# Minimum direct gap of K5NaSe3 (P-62m) as a function of pressure

Target: a minimum direct gap of 3.91 eV for K5NaSe3 (P-62m), within 0.03 eV. Setting varied: pressure. Method: GLLB-SC in GPAW. Before these calculations, all structures had been relaxed with PBE. Only the settings 0, 1.5, 3 and 6 GPa can be used here, so any value in between has to be judged from these runs.

A first calculation at 1.5 GPa returns 4.06 eV. The value is above the target. With only one point we cannot tell the direction, so we try 6 GPa, which gives 3.68 eV. Fitting a straight line to the last two runs gives about 3.3 GPa. The nearest available setting, 3 GPa, yields 3.90 eV. This is acceptably close to the target of 3.91 eV, so the search is complete.